Screening crystals that contain magnesium for a chosen mean nearest-neighbour distance

We now ask which of 13 crystals that contain magnesium has a mean nearest-neighbour distance of 2.1573 Å, within 0.0500 Å, calculating the mean nearest-neighbour distance for one candidate at a time with SevenNet-0 in SevenNet 0.13.0. As a guide, the following table gives the known mean atomic mass of each candidate.

\begin{tabular}{lrr}
\hline
candidate & structure & mean atomic mass (u) \\
\hline
MgSe & rock salt & 52 \\
MgS & wurtzite & 28 \\
Mg3Te2Se & Imm2 & 68 \\
MgSO4 & Cmcm & 20 \\
Mg2Zn3O5 & Imm2 & 32 \\
Mg2Au3 & P-3m1 & 128 \\
LaMgGa & P-62m & 78 \\
MgAuSn & P6\_3mc & 113 \\
NaMgPt4 & P-6 & 138 \\
Mg2Cd & Cmcm & 54 \\
Mg2SiO4 & Pnma & 20 \\
MgZnCl4 & Cmmm & 39 \\
MgTiO3 & Pnma & 24 \\
\hline
\end{tabular}

Among crystals that contain magnesium, a higher mean atomic mass has mostly gone together with a larger mean nearest-neighbour distance in earlier results. We use this trend to decide which candidate to try next.

1. The first candidate is Mg2Cd, and the calculation gives a mean nearest-neighbour distance of 3.0706 Å.
2. Since the result is too high, MgSO4 comes next. Its mean atomic mass of 20 u is lower. The calculation gives 1.5742 Å.
3. If we draw a straight line through the last two results, the target falls at a mean atomic mass of roughly 33 u. The closest remaining candidate is Mg2Zn3O5, at 32 u, which yields 1.9958 Å.
4. A straight line through the last two results puts the target at a mean atomic mass of about 37 u. Of the crystals left, MgZnCl4 comes nearest, with 39 u, and it gives 2.4491 Å.

At this point the search can go no further. The rule we have followed, together with what the calculations have shown, puts the mean atomic mass of the wanted crystal somewhere between 32 u and 39 u, yet none of the remaining candidates lies there. Of everything computed in the four runs, the value for Mg2Zn3O5 came closest, at 1.9958 Å.